Picking a crystal from crystals that contain caesium by its minimum direct gap

In this example we had 12 crystals that contain caesium and wanted to find one with a minimum direct gap of 2.5 eV, within 0.2 eV. We calculated the minimum direct gap with AM05 in VASP 6.6.1, one candidate at a time. As a first step, done beforehand, the crystal structures had been relaxed with PBE.

The mean atomic mass of each candidate was known beforehand and is listed below.

| candidate | structure | mean atomic mass (u) |
|---|---|---|
| Cs2YAgF6 | Fm-3m | 57.66 |
| Cs3YbF6 | Fm-3m | 68.58 |
| Cs2LaYZn2Te6 | C2/m | 115.83 |
| CsRbI8 | Pc | 123.36 |
| Cs3RbF4 | Cmmm | 70.02 |
| CsTlF3 | Fm-3m | 78.86 |
| Cs2BrCl | P4mm | 95.29 |
| Cs2CdSnI6 | P4/m | 125.83 |
| CsInBrF2 | Imm2 | 73.13 |
| Cs2SnPbBr6 | P4/mmm | 107.12 |
| CsRbCl8 | Pc | 50.20 |
| Cs2Ge2I3Br3 | Pmmm | 103.15 |

Among crystals that contain caesium, a higher mean atomic mass had mostly gone together with a smaller minimum direct gap in earlier results. This pattern helped us decide which candidate to try.

Our first calculation was for CsRbI8, which gave 1.8 eV.

Too low. We moved to a crystal with a lower mean atomic mass and chose Cs2LaYZn2Te6, at 115.83 u. Its result was 1.5 eV.

The result for Cs2LaYZn2Te6 moved away from the target, against the rule of thumb. So the mean atomic mass was not all that mattered. We continued the search. Since the value was too low, the next candidate needed a lower mean atomic mass. We took Cs2Ge2I3Br3 (103.15 u), which gave 0.5 eV.

Against the rule of thumb, Cs2Ge2I3Br3 took us further from the target. This showed that the mean atomic mass alone did not decide the result, and the search went on. Since the value was too low, the next candidate needed a lower mean atomic mass. We took CsInBrF2 (73.13 u), which gave 3.2 eV.

The last two results defined a straight line, which met the target at a mean atomic mass of about 80.91 u. We chose CsTlF3 (78.86 u) as the closest match and obtained 2.7 eV.

Its result fell within the tolerance of the target, and we ended the search after five runs.